Locating a crystal of specified maximum zone-centre phonon frequency without LO shift among crystals of space group R3m

Among 13 crystals of space group R3m, one is sought whose maximum zone-centre phonon frequency without LO shift lies within 20.0 cm⁻¹ of 346.4 cm⁻¹. The maximum zone-centre phonon frequency without LO shift is obtained candidate by candidate from PET-OMAD-S calculations in UPET.

The table below lists the bulk modulus for each candidate, taken from earlier calculations.

| candidate | bulk modulus (GPa) |
|---|---|
| CdSnAsP | 56 |
| YSc2InN4 | 184 |
| ZnCdTe2 | 42 |
| RbBrO3 | 19 |
| ZnCdSe2 | 55 |
| Al2B2Sb3As | 68 |
| Nb3CN | 230 |
| HgCdSe2 | 51 |
| Hf4SeS7 | 44 |
| Ga4Sb2AsP | 57 |
| Hg5Te4Se | 42 |
| Ta3GeSnC3 | 161 |
| AlTlAsP | 61 |

Among crystals of space group R3m, a higher bulk modulus has mostly gone with a higher maximum zone-centre phonon frequency without LO shift in earlier results, and the choice is guided by this. Starting with HgCdSe2, one obtains 180.1 cm⁻¹. The value lies below the target, so Al2B2Sb3As, whose bulk modulus of 68 GPa is higher, is calculated next, giving 582.9 cm⁻¹. From the last two results, a linear estimate suggests a bulk modulus of about 58 GPa. The remaining candidate nearest to this is Ga4Sb2AsP (57 GPa), giving 336.5 cm⁻¹. The result falls within the tolerance of the target, so this is the crystal being sought.